Biaxial strain in the (0001) plane and the volume per atom of BaPt5 (P6/mmm)

Calculations with LAK, performed in VASP, are used to determine the biaxial strain in the (0001) plane at which BaPt5 (P6/mmm) attains a volume per atom of 20.07 Å³, within 0.02 Å³. Runs are restricted to the settings -1.5, -1, -0.5 and 0 %.

The search begins at 0 %, where the result is 20.42 Å³. At this stage the result was too high. It is known that stretching a crystal usually gives it more volume. Accordingly, the search moved to -0.5 %, where the calculated value was 20.30 Å³. Drawing a straight line through the two latest results gives about -1.46 % for the target. The run is made at -1.5 %, the nearest available setting, and yields 20.06 Å³. As this is within the tolerance of the target value, no further runs were made. The search required three runs.

The runs described above are listed in the following table in the order in which they were carried out.

| strain (%) | volume per atom (Å³) |
|---|---|
| 0 | 20.42 |
| -0.5 | 20.30 |
| -1.5 | 20.06 |